Finding the uniaxial strain along z at which BN (wurtzite) has a given volume per atom

Exercise: at which uniaxial strain along z does the volume per atom of BN (wurtzite) reach 6.08 Å³, within 0.01 Å³? We answer this with calculations using PBE in the unnamed code. The allowed settings are 0, +0.6, +1.2, +1.8, +2.4 and +3 %. We cannot run a calculation at any other setting.

First, a run at 0 %. This gives 5.96 Å³. The value so far is too low. We know that stretching a crystal usually gives it more volume. So the next setting is +1.2 %, on the side this points to. It gives 6.04 Å³. A straight line through the last two runs reaches the target at about +1.80 %. The nearest setting available is +1.8 %. It gives 6.08 Å³. This is within the tolerance, so the search ends.

We now collect the runs in one table. They appear in the order in which they were made.

```
strain (%)  volume per atom (Å³)
0                           5.96
1.2                         6.04
1.8                         6.08
```